## CrSe2 (CdI2 type): strain normal to the plane against biaxial strain in the (0001) plane

Question: at which biaxial strain in the (0001) plane does the strain normal to the plane of CrSe2 (CdI2 type) reach 1.719 %, within 0.100 %? Calculations with rev-vdW-DF2 in VASP answer it. The only available settings are -1.5, -0.75, +0.75 and +1.5 %.

The search starts at +0.75 %, which gives −0.635 %. Because a crystal that is stretched in a plane usually gets thinner across it, a value that is too low points to −0.75 % as the next setting. It gives 0.752 %. A straight line through the last two runs reaches the target at about −1.80 %. The nearest available setting, −1.5 %, gives 1.650 %. The result is within tolerance, which ends the search after three runs.